At which share of Ge replaced by Sn does the maximum zone-centre vibration frequency of GeSeS (P3m1) reach 305 cm⁻¹, within 2 cm⁻¹? PBE+D3(BJ) calculations in the unnamed code answer this. Only the settings 0, 33.3, 66.7 and 100 % can be computed.

The search starts at 66.7 %, which gives 322 cm⁻¹. This is too high, and a single run does not show which way to go. A second run at 33.3 % gives 337 cm⁻¹. The direction was wrong. At 100 %, on the other side, the value is 306 cm⁻¹. This matches the target within the tolerance. The search ends here, after three runs.